## Tuning the mean nearest-neighbour distance of Si2GeC (Pmn2_1) through the thickness of a film with (100) faces

For Si2GeC (Pmn2_1), the thickness of a film with (100) faces is to be found at which the mean nearest-neighbour distance comes to 2.0101 Å, with a tolerance of 0.0010 Å. The runs are done with MACE-MPA-0 in MACE. Runs may be carried out at 6.7, 8.4, 10 and 11.7 Å, and at no other settings.

The search is started at 11.7 Å, where 2.0136 Å results. Too high a value was returned by the first run, made at an extreme setting. This left settings on a single side, of which 10 Å was taken next. It gave 2.0097 Å. Since the tolerance is satisfied, the search stops at this point, after two runs.